The target here is a mean nearest-neighbour distance of 2.531 Å for CoRh (P4/mmm), accepted within 0.002 Å. Runs at different values of the pressure are calculated with PBE in VASP until one meets it. Runs are available only at the following settings: 0, 3, 6 and 12 GPa.

A first run is made at 0 GPa. It gives 2.543 Å.

So far the value is too high. It is known that pressure usually brings the atoms closer together, and this points to 6 GPa as the next setting. The run there returns 2.520 Å.

A linear estimate from the last two results places the target near 3.1 GPa. The next run is therefore at 3 GPa, the closest setting available, and it gives 2.531 Å.

The search is complete after three runs, because this value is within the tolerance.

Here is the complete set of runs from this workflow, arranged by the order of execution.

| pressure (GPa) | mean nearest-neighbour distance (Å) |
|---|---|
| 0 | 2.543 |
| 6 | 2.520 |
| 3 | 2.531 |